Mean nearest-neighbour distance of TaSnSeS3 (single layer) as a function of biaxial strain in its plane

This entry determines the biaxial strain in its plane at which the mean nearest-neighbour distance of TaSnSeS3 (single layer) reaches 2.4924 Å, within 0.0004 Å, using r2SCAN calculations in VASP. Runs exist for -1, 0, +1 and +2 % only.

The search begins at 0 %, with a result of 2.4903 Å.

It is known that stretching a crystal usually moves its atoms apart. With the current value too low, the next run uses +2 % and yields 2.4969 Å.

Drawing a straight line through the two latest results puts the target near +0.6 %. At +1 %, the nearest setting, the result is 2.4926 Å.

That result meets the target of 2.4924 Å within the tolerance, so no further runs are needed.

For reference, the runs appear here in the order in which they were made.

```
strain (%)  mean nearest-neighbour distance (Å)
0                                        2.4903
2                                        2.4969
1                                        2.4926
```